**Search over biaxial strain in the (001) plane for a set mean nearest-neighbour distance of Fe (bcc)**

The task is to find the biaxial strain in the (001) plane for which the mean nearest-neighbour distance of Fe (bcc) equals 2.4597 Å, allowing 0.0020 Å. Runs are done with PBE in VASP 6.6.1. The available settings are -2, -1, 0, +1 and +2 %. No runs are possible between or beyond them.

Run 1, at -2 %, gives 2.4382 Å.

-1 % next, because the value is too low and stretching a crystal usually moves its atoms apart. Result: 2.4441 Å.

From a linear estimate the target lies at about +1.6 %. The run at +2 %, as near as is available, gives 2.4689 Å.

Drawing a straight line through the last two points puts the target near +0.9 %. The closest setting on offer is +1 %. Result: 2.4600 Å.

That meets the target of 2.4597 Å within tolerance. No further runs needed.